### Matching a wanted longitudinal speed of sound within a set of crystals of space group Pm-3m

The task is to find a crystal with a longitudinal speed of sound of 3.393 km/s, within 0.200 km/s. There are 12 crystals of space group Pm-3m to choose from. We calculate them one by one with PET-OMat-S in UPET 0.3.1. The table gives the known mean atomic mass of each candidate.

\begin{tabular}{lr}
\hline
candidate & mean atomic mass (u) \\
\hline
Mg3InC & 39.9 \\
SrB6 & 21.8 \\
Mn4C & 46.4 \\
GaCd3N & 84.2 \\
Ca3GeP & 44.8 \\
BaB6 & 28.9 \\
Sc3AlC & 34.8 \\
CaB6 & 15.0 \\
GaCd3C & 83.8 \\
Mg3PbSe4 & 74.5 \\
Sc3InB & 52.1 \\
Sc3TlC & 70.3 \\
\hline
\end{tabular}

Earlier results hold a useful hint for crystals of space group Pm-3m. Those with a higher mean atomic mass tend to have a lower longitudinal speed of sound. So the mean atomic mass guides the search.

The search begins with Mg3PbSe4, which gives 4.454 km/s.

This lies above the target. So we move to a higher mean atomic mass. GaCd3N has 84.2 u and gives 3.329 km/s.

GaCd3N meets the target with 3.329 km/s. The search took two runs.